Problem: at which share of Sb replaced by As does the lattice parameter c of GaAlSb2 (Cm) reach 7.5503 Å, to within 0.0300 Å? We answer this with PBE calculations in VASP. Keep in mind that calculations are available only at 0, 25, 50, 75 and 100 %, so the answer has to be one of these settings.

A first run at 75 % gives 7.1777 Å. The value is below the target. With only one point we cannot yet tell the direction, so we try 100 %, which gives 7.0278 Å. The direction was wrong. On the other side, at 50 %, we find 7.3234 Å.

Fitting a straight line to the last two results suggests 12 %. Rounding to the nearest available setting, we run 0 % and get 7.6186 Å. We now know the target lies between 0 % and 50 %. Trying 25 % in that interval, we find 7.4791 Å. We have run out of settings. The results for 0 % and 25 %, two neighbours in the list, bracket the target of 7.5503 Å, but each misses it by more than the tolerance allows. The nearer one is 0 % with 7.6186 Å. Linear interpolation between the two suggests a value of about 12 % would hit the target.